At which biaxial strain in the (11-20) plane does the in-plane stress of Al4GaAs5 (R3m) reach -1.475 GPa, within 0.100 GPa? I ran PBEsol calculations in VASP to find out. The runs are limited to the following settings: -1, -0.5, +0.5 and +1 %.

The first calculation, at +0.5 %, gives 0.730 GPa. More stretching needs more tensile stress. Given that the value is too high, -1 % is the sensible next setting, and it gives -1.513 GPa. So -1 % it is, with -1.513 GPa, close enough to -1.475 GPa. That took two runs. Interpolated, the setting for exactly -1.475 GPa is about -0.975 %.